**Screening crystals of two elements for a given density**

We search 10 crystals of two elements for a density of 6.8 g/cm³, within 0.3 g/cm³. Each candidate is calculated in turn with PBE in VASP 6.6.1.

Each candidate is listed below with its known mean atomic mass.

```
candidate    structure  mean atomic mass (u)
HCl             I4/mmm                    18
BeS4              Cmmm                    27
SnAs3       Cu3Au type                    86
KC              P6/mmm                    26
CsCr         CsCl type                    92
CdS             P6/mmm                    72
Nb8H             Fm-3m                    83
Cd2As           P6/mmm                   100
V2Tl       cubic Laves                   102
BC         zinc blende                    11
```

Among crystals of two elements, earlier results link a higher mean atomic mass to a higher density in most cases. This guides the search.

1. First comes BeS4. Its result is 1.7 g/cm³.
2. This lies below the target. We therefore try SnAs3, whose mean atomic mass is higher, at 86 u. Its result is 6.6 g/cm³.

The crystal matches the target within the tolerance. The search ends.